### Finding a crystal with a wanted transverse speed of sound among crystals that contain nickel

The question is which of 12 crystals that contain nickel reaches a transverse speed of sound of 3.27 km/s, with a tolerance of 0.04 km/s. MACE-MPA-0 calculations in MACE test one candidate at a time. Known for all candidates is the mean atomic mass, listed here:

| candidate | structure | mean atomic mass (u) |
|---|---|---|
| V6NiSi | Pm-3 | 49.1 |
| NiCu3Ir2 | P-3m1 | 105.6 |
| Mn2NiSnO6 | R3 | 38.3 |
| MnFeNi5Pt | Immm | 74.9 |
| MnFe2Ni6Pd3 | Pmm2 | 69.8 |
| NiIrW2 | Pmm2 | 154.6 |
| MnCo4Ni2Pt | I4/mmm | 75.4 |
| HfNiGe | P4/nmm | 103.3 |
| Ta4CoNi3Si4 | Pm | 89.3 |
| Co3Ni3Pt2 | C2/m | 92.9 |
| ZrNi3 | Cu3Au type | 66.8 |
| FeCoNi4Pt6 | I4/mmm | 126.7 |

Among crystals that contain nickel, a higher mean atomic mass mostly goes with a lower transverse speed of sound, according to earlier results. The choice of candidate follows this.

Co3Ni3Pt2 comes first. Its transverse speed of sound is 2.96 km/s. The result is too low. Next is ZrNi3, whose mean atomic mass is lower at 66.8 u, and it gives 3.26 km/s. It is therefore the crystal that was sought, and no further candidates need checking.